## Finding the share of Zn replaced by Hg that sets the band gap of ZnS (zinc blende)

For ZnS (zinc blende) we seek the share of Zn replaced by Hg that brings its band gap to 1.20 eV, allowing a tolerance of 0.10 eV. The calculations are run with PBEsol in GPAW. Only the settings 0, 25, 50 and 100 % can be computed. Intermediate values are not available.

We begin at 100 % and obtain 0.00 eV. With the first run made at a limit of the range and its value too low, settings on only one side are left for consideration. 50 % is selected next. The result is 0.52 eV. Not far enough yet, although the direction is right. A run further on, at 0 %, returns 2.09 eV. The straight line through the last pair of points crosses the target at about 28 %, so the next run is at 25 %, the nearest setting. It yields 1.27 eV. This meets the target of 1.20 eV within the tolerance, and the search ends after four runs.